# Finding the strain along [001] under uniaxial stress that gives HfTi3O8 (P2) a chosen uniaxial stress

At which strain along [001] under uniaxial stress does the uniaxial stress of HfTi3O8 (P2) come to 2.3 GPa, within 0.5 GPa? The following runs with PBEsol in Quantum ESPRESSO 7.5 settle this. The workflow can run calculations only at -2, -1, +1 and +2 %.

Our first setting is −1 %. The result is −2.5 GPa. The next run uses +2 %. It was chosen because the value so far is too low and because more stretching needs more tensile stress. The result is 5.0 GPa. Fitting a straight line to the last two runs places the target at about +0.9 %. We take +1 %, the nearest available setting, which yields 2.5 GPa. The result is within the tolerance, which ends the search.